Among 10 crystals of space group P6_3/mmc that contain nickel, one with a mean nearest-neighbour distance of 2.5974 Å is sought. The tolerance is 0.0070 Å. Candidates are calculated one after the other with r2SCAN in the unnamed code. For all candidates, the mean atomic mass is known in advance. The values follow.

| candidate | mean atomic mass (u) |
|---|---|
| Ni3Sb | 74 |
| Ta2Al3Ni | 84 |
| SrNiO3 | 39 |
| ZrInNi2 | 81 |
| ZrNi2Sn | 82 |
| ZrNi3 | 67 |
| Ni3Ge | 62 |
| Nb2Al3Ni | 54 |
| Ni3Si | 51 |
| Ni3Sn | 74 |

Among crystals of space group P6_3/mmc that contain nickel, a higher mean atomic mass mostly goes with a larger mean nearest-neighbour distance. Earlier results show this. The choice of candidate follows from it.

The opening candidate is Nb2Al3Ni, with a result of 2.5707 Å. The result is below the target. So a crystal with a higher mean atomic mass comes next: Ni3Ge, at 62 u. It yields 2.4842 Å. Against the rule of thumb, Ni3Ge moved the value away from the target. The mean atomic mass does not settle everything. The search carries on. We fell short, so the next pick has a higher mean atomic mass. That is Ni3Sb, with 74 u, giving 2.5658 Å. The last two results define a straight line. It reaches the target at a mean atomic mass of roughly 79 u. ZrInNi2, at 81 u, is the nearest remaining crystal. It yields 2.5943 Å. This is the crystal sought. The search is complete.